## Finding the strain along [010] under uniaxial stress at which ZrTiO4 (Cm) attains a chosen uniaxial stress

The aim here is to find at which strain along [010] under uniaxial stress the uniaxial stress of ZrTiO4 (Cm) comes to -2.0 GPa, within 0.3 GPa. I answer this with PET-OMAD-S calculations in UPET. Calculations can be carried out only at the following settings: -1.6, -0.8, +0.8 and +1.6 %.

My first run used -1.6 % and gave a value of -2.8 GPa. Given that more stretching needs more tensile stress, and that the value so far was too low, the appropriate next setting was +0.8 %. At this setting I found 1.4 GPa. From a linear estimate through the last two points, the target should lie at roughly -1.14 %. I chose -0.8 % as the nearest available setting, which gave -1.4 GPa. For the adjacent settings -1.6 % and -0.8 %, the results enclose -2.0 GPa but remain outside the tolerance. I found the closest agreement for -0.8 %, with -1.4 GPa. Linear interpolation between -1.6 % and -0.8 % suggests that the target corresponds to about -1.14 %.